**Which of the crystals of space group Imm2 that contain phosphorus has the wanted transverse speed of sound**

I wanted one of 8 crystals of space group Imm2 that contain phosphorus with a transverse speed of sound of 4.0 km/s, within 0.1 km/s. The candidates were calculated one by one with PBE in GPAW.

From earlier calculations we already know the mean nearest-neighbour distance of every candidate:

\begin{tabular}{lr}
\hline
candidate & mean nearest-neighbour distance (Å) \\
\hline
In3AsP2 & 2.59 \\
Al3AsP2 & 2.40 \\
TaNbP2 & 2.54 \\
B3SbP2 & 2.01 \\
B3P2N & 1.73 \\
In2BAsP2 & 2.21 \\
Al3As2P & 2.42 \\
In3SbAsP & 2.67 \\
\hline
\end{tabular}

Earlier results for crystals of space group Imm2 that contain phosphorus show that a larger mean nearest-neighbour distance mostly goes with a lower transverse speed of sound, so that's a useful guide for picking the next candidate. The first candidate is TaNbP2, and its transverse speed of sound comes out at 3.6 km/s. The value falls short, so the search moves to a smaller mean nearest-neighbour distance. Al3As2P, with 2.42 Å, comes out at 3.6 km/s. Since the result is below the target, I picked a crystal with a smaller mean nearest-neighbour distance, Al3AsP2 with 2.40 Å, and got 4.0 km/s. This crystal fits 4.0 km/s, which means the search is over after three runs.